Search over thickness of a film with (001) faces for CO2 (P4_12_12), target band gap 5.574 eV within 0.020 eV, using PBE in Quantum ESPRESSO 7.5. Only 4.2, 7.1, 9.9 and 12.7 Å are available as settings.

At 4.2 Å the result is 5.210 eV.

With the first run at an end of the range and its value too low, only one direction is left. Running 9.9 Å gives 5.579 eV.

That meets the target of 5.574 eV within tolerance after two runs. Search complete.